The question here is which of 9 films with (10-11) faces has a net spin moment per atom of 1.54 μB to within 0.03 μB. We calculate the net spin moment per atom candidate by candidate with PBEsol, using GPAW. We start from the density of states near the Fermi level values of the candidates, which earlier calculations have already provided.

| candidate | crystal structure | film | DOS within 0.2 eV of the Fermi level (states/eV per atom) |
|---|---|---|---|
| Fe4GeSn3(10-11) | – | 8 Å, Ge at the surface | 0.888 |
| FeSn(10-11) | – | 8 Å, Sn at the surface | 0.922 |
| Fe2Ni(10-11) | CdI2 type | 5.9 Å | 1.116 |
| Co6Ir(10-11) | R-3 | 8.3 Å | 1.324 |
| Fe2O3(10-11) | R-3c | 5.8 Å | 0.773 |
| Fe4Sn3Pb(10-11) | – | 8 Å, Pb at the surface | 0.935 |
| MnAl2B6(10-11) | – | 12 Å, Mn at the surface | 0.301 |
| InFe4Sn3(10-11) | – | 8 Å, In at the surface | 0.998 |
| HfFe6Ge6(10-11) | P6/mmm | 7.5 Å | 0.916 |

Among films with (10-11) faces, a higher density of states near the Fermi level has mostly gone together with a larger net spin moment per atom in earlier results. This trend guides which candidate we try next.

First in line is Fe4Sn3Pb(10-11). Its net spin moment per atom is 1.05 μB. The result falls short of the target, which points to a higher density of states near the Fermi level. We therefore take Co6Ir(10-11) (1.324 states/eV per atom) and obtain 1.52 μB. This meets the target of 1.54 μB within the tolerance, so the search ends with this crystal.